## A search among crystals of three elements for a chosen effective hole mass

In this section I look among 13 crystals of three elements for one whose effective hole mass is 1.8 mₑ, to within 0.1 mₑ. Each candidate was calculated in turn with rev-vdW-DF2, using VASP 6.6.1.

The following table summarises the minimum direct gap of each candidate, taken from calculations carried out earlier.

| candidate | minimum direct gap (eV) |
|---|---|
| CrWO6 (P2_1/m) | 1.455 |
| SnBi4Te7 (P-3m1) | 0.306 |
| W4Se5S3 (Pm) | 1.208 |
| Al2Ge4O11 (P-1) | 2.063 |
| Sb4Se3S3 (Pmc2_1) | 0.940 |
| B3AsN2 (R32) | 1.587 |
| W4Se5S3 (Cm) | 1.298 |
| Mo4Te7Se (Pm) | 0.798 |
| Ge3SnO4 (Pm) | 1.673 |
| Mg3PbO4 (I4mm) | 1.453 |
| CaSn3O4 (Cm) | 1.141 |
| In2Ge2S5 (P-3m1) | 0.776 |
| Sb4Te3S3 (Cm) | 0.567 |

To choose among the candidates, I rely on a trend seen in earlier results for crystals of three elements: where the minimum direct gap is larger, the effective hole mass is mostly larger as well.

1. A first calculation, for Sb4Te3S3, gives 0.2 mₑ.
2. As the value is too low, I went on to CrWO6, whose minimum direct gap of 1.455 eV is larger. The calculation gives 1.7 mₑ.

I stop here, since this crystal meets the target of 1.8 mₑ.